We have 10 films that contain sulfur and want one with a work function of 4.18 eV, within 0.06 eV. The work function is calculated for one candidate at a time, with PBE using VASP. We begin with what is already known. Earlier calculations provide the mean nearest-neighbour distance for every candidate, and these values are collected here.

| candidate | crystal structure | film | mean nearest-neighbour distance (Å) |
|---|---|---|---|
| YS(001) | rock salt | 11.1 Å | 2.734 |
| NiS(10-10) | NiAs type | 11.9 Å | 2.340 |
| MnCoS2(11-20) | R-3m | 5.3 Å | 2.273 |
| Ru2Sb2TeS(001) | P2_1 | 12.0 Å | 2.466 |
| KNiS2(001) | C2/c | 5.1 Å | 2.357 |
| CuAsS(001) | Pnma | 8.2 Å | 2.223 |
| Nb3W3S2O10(100) | – | 11 Å, S at the surface | 2.047 |
| CuS2(001) | Pa-3 | 5.8 Å | 2.167 |
| Ti5Se2S3(11-20) | – | 8 Å, Se at the surface | 2.463 |
| NaMo3S3(0001) | P6_3/m | 6.6 Å | 2.508 |

The choice is guided by earlier results for films that contain sulfur. In these, a larger mean nearest-neighbour distance mostly comes with a smaller work function.

First we calculate NiS(10-10) and obtain 5.38 eV.

This is too high, so a crystal with a larger mean nearest-neighbour distance comes next: YS(001), with 2.734 Å. It gives 2.45 eV.

A linear estimate from the two most recent results suggests a mean nearest-neighbour distance of roughly 2.501 Å. The closest candidate left is NaMo3S3(0001), at 2.508 Å, which yields 4.15 eV.

With this result the search ends: this crystal is the one that was looked for.